## Biaxial strain in the (001) plane needed for a chosen density in MnSeO4 (Cmcm)

Which biaxial strain in the (001) plane brings the density of MnSeO4 (Cmcm) to 3.985 g/cm³ within 0.004 g/cm³? Runs with CHGNet 0.3.0 in the chgnet package answer this. The search is limited to -2.25, -1.5, -0.75 and 0 %. Runs at other settings are not possible.

First run: 0 %, giving 3.937 g/cm³. The current value is too low, and stretching a crystal usually lowers its density. We therefore try −0.75 % and get 3.961 g/cm³. From the last two runs, a straight line hits the target at roughly −1.50 %. At −1.5 %, the closest setting, the result is 3.986 g/cm³. The value is close enough. The search ends after three runs.